The task is to find, among 12 aluminium-doped crystals, a crystal with a substitution energy of 1.046 eV, within 0.200 eV. Candidates are calculated one after another with r2SCAN+D3(BJ) in the unnamed plane-wave code. For each candidate, the change in volume per atom has already been calculated. These values are collected in the following table.

| candidate | crystal structure | defect | change in volume (%) |
|---|---|---|---|
| Cd3Cu2Sn3O8 | C2 | Al-doped, cell of 32 atoms | -0.8 |
| TiTe2 | CdI2 type | Al-doped, cell of 27 atoms | 0.9 |
| Nb2PdSe2S4 | C2/m | Al-doped, cell of 45 atoms | 0.5 |
| Ru2B3 | P6_3/mmc | Al-doped, cell of 40 atoms | 2.4 |
| ZrSnTe4 | P-3m1 | Al-doped, cell of 24 atoms | -1.9 |
| Ti2SiGe | Pmmm | Al-doped, −1.2% biaxial strain in the (100) plane, cell of 32 atoms | 0.4 |
| Si2SnC3 | Cm | Al-doped, cell of 24 atoms | 1.1 |
| Nb3In | Pm-3n | Al-doped, cell of 32 atoms | -0.8 |
| GaS | P6_3/mmc | Al-doped, cell of 32 atoms | 0.1 |
| Mg3Zn5O8 | Cm | Al-doped, cell of 32 atoms | 0.1 |
| CaZnC2O6 | R-3 | Al-doped, cell of 40 atoms | 0.9 |
| In3Te4 | R-3m | Al-doped, cell of 28 atoms | -1.0 |

For aluminium-doped crystals, earlier results indicate that a larger change in volume per atom mostly goes with a higher substitution energy, and the choice of candidates is guided by this.

We begin with Al-doped Ti2SiGe, which gives 0.108 eV. The value is below the target, which points to a larger change in volume per atom. Accordingly, Al-doped Si2SnC3 (change in volume per atom 1.1 %) is calculated and gives 1.083 eV. Since this is within the tolerance, this crystal is the one that was looked for.